The question here is which of 14 crystals of space group Cm has a density of 7.1 g/cm³ to within 0.3 g/cm³. We calculate the density candidate by candidate with r2SCAN, using VASP. We start from the mean atomic mass, known in advance for all candidates:

```
candidate     mean atomic mass (u)
Mg2Cd4Te5S                    97.4
Sn4TeSe2S5                    76.7
TaNbWP3                       91.8
ScAl2InSe6                    68.8
SnPb2Te2S                    136.7
ScGaIn4N6                     54.8
CoNi2PdSi8                    42.3
Zn2Cd9HgS12                   72.0
NaLaZrHfO6                    52.8
AlIn6As7                      88.6
Si10GeC                       30.5
Si5C7                         18.7
TaWN2                         98.2
AlGa2InSbAs3                  78.5
```

Earlier results for crystals of space group Cm show that those with a higher mean atomic mass mostly have a higher density, and we use this to guide the choice among them.

For CoNi2PdSi8, the first candidate, we obtain 5.2 g/cm³. Since the value is too low, the next candidate should have a higher mean atomic mass. We chose ScAl2InSe6, with 68.8 u, and found 4.7 g/cm³. The result for ScAl2InSe6 moved away from the target, against the rule of thumb, so the mean atomic mass is not all that matters here. We continue the search. Being below the target, this calls for a candidate with a higher mean atomic mass. Mg2Cd4Te5S, at 97.4 u, gives 4.9 g/cm³. This is too low, so we turn to a crystal with a higher mean atomic mass: SnPb2Te2S, whose mean atomic mass is 136.7 u. It gives 7.1 g/cm³. That result lies within the tolerance, which makes this crystal the one sought. The search took four runs in total.